### Finding the biaxial strain in the (0001) plane that sets the volume per atom of ZnCd4O5 (R-3m)

For ZnCd4O5 (R-3m), the biaxial strain in the (0001) plane is adjusted until the volume per atom comes to 12.21 Å³, within 0.01 Å³. The volume per atom is calculated with LDA in CP2K. Runs are available only at -0.8, 0, +0.8 and +1.6 %.

The first setting is 0 %. It gives 12.04 Å³.

So far the result is too low. Because stretching a crystal usually gives it more volume, the search moved to +0.8 %. That run gave 12.13 Å³.

A straight line through the last two results meets the target near +1.51 %. The run at +1.6 % gives 12.21 Å³.

No further runs are needed. The tolerance is met.

Each run described above appears in the table below. The order is the order of computation.

```
strain (%)	volume per atom (Å³)
0	12.04
0.8	12.13
1.6	12.21
```